**Search for the biaxial strain in the (001) plane at which FeGe2 (I4/mcm) reaches a target density**

It is to be determined at which biaxial strain in the (001) plane the density of FeGe2 (I4/mcm) reaches 8.187 g/cm³, within 0.020 g/cm³. This is answered by calculations with PBEsol in GPAW. Only the settings -2, -1, 0, +1 and +2 % are available for runs.

At 0 %, a value of 8.059 g/cm³ is obtained in the first run. The next setting is -1 %, since the value so far is too low and stretching a crystal usually lowers its density. The run with -1 % returns 8.178 g/cm³. With this result inside the tolerance, the search is complete after two runs.